The question addressed here is which of 10 crystals that contain bromine reaches a minimum direct gap of 2.3 eV, with a tolerance of 0.2 eV. It is answered by calculating the minimum direct gap with HSE06@PBE in GPAW, candidate by candidate. Relaxation of the crystal structures had been carried out beforehand with PBEsol. The table below gives the known mean atomic mass for every candidate.

| candidate | structure | mean atomic mass (u) |
|---|---|---|
| NaZnHBr2 | Pmmm | 49.84 |
| In3IBr2 | P-6m2 | 105.19 |
| KBrO3 | P2_1/m | 33.40 |
| Cs2Ge2I3Br3 | Cm | 103.15 |
| NaBr | rock salt | 51.45 |
| K2PtBr6 | P4/mnc | 83.63 |
| BaSrBrN | R3m | 79.72 |
| CsCdBr3 | cubic perovskite | 97.01 |
| Cs2Tl2BrCl5 | I4mm | 93.17 |
| PbSbS2Br | C2/m | 94.60 |

Among crystals that contain bromine, earlier results indicate that a higher mean atomic mass mostly goes with a smaller minimum direct gap. The choice of candidates follows this trend. For the first candidate, Cs2Ge2I3Br3, the calculation yields 0.9 eV. With the value too low, K2PtBr6 is chosen next for its lower mean atomic mass of 83.63 u. The calculation returns 2.4 eV. This crystal therefore meets the target of 2.3 eV within the tolerance and is the one sought.